### Selecting from films with (001) faces by their electron affinities

The aim of this search is to find which of 14 films with (001) faces has an electron affinity of 4.877 eV, within 0.200 eV. The electron affinity is calculated with WC in SIESTA 5.4.2 for one candidate at a time. Before these calculations, the structures were relaxed with a different method, PBEsol.

Earlier calculations give the band gap for each candidate, as shown in the following table.

| candidate | crystal structure | film | band gap (eV) |
|---|---|---|---|
| CsSrBr3(001) | Pnma | 4.0 Å | 4.31 |
| Zr2N2O(001) | Pnma | 16.8 Å | 0.78 |
| SiGe2F(001) | – | 10 Å, H-capped, F at the surface | 0.64 |
| CaTe(001) | rock salt | 18.9 Å | 1.73 |
| Zr3S2O4(001) | – | 8 Å, S at the surface | 1.39 |
| NiP2(001) | Pa-3 | 5.4 Å | 0.15 |
| Zr3Se2O4(001) | – | 8 Å, Se at the surface | 0.77 |
| BaLa2HfO6(001) | P2_1/c | 4.4 Å | 2.08 |
| CdSe2O5(001) | C2/c | 13.1 Å | 3.01 |
| SiGe2H(001) | – | 10 Å, H-capped, H at the surface | 0.93 |
| ZrTiO4(001) | P2/c | 5.1 Å | 2.59 |
| Na2SO4(001) | Fddd | 6.2 Å | 4.98 |
| Sc2InN3(001) | Immm | 19.2 Å | 0.46 |
| TiCu4S4(001) | I-42m | 15.7 Å | 0.97 |

Earlier results for films with (001) faces indicate that a larger band gap mostly goes together with a smaller electron affinity. The choice of candidates was based on this. The first calculation is made for CsSrBr3(001) and gives 1.398 eV. Since the result lies below the target, the next candidate should have a smaller band gap. This is SiGe2H(001), with 0.93 eV, and its calculation gives 3.569 eV. As this is below the target, the next candidate is NiP2(001), whose band gap of 0.15 eV is smaller. Its calculation yields 4.868 eV. This crystal is therefore the one that was sought, found after three runs.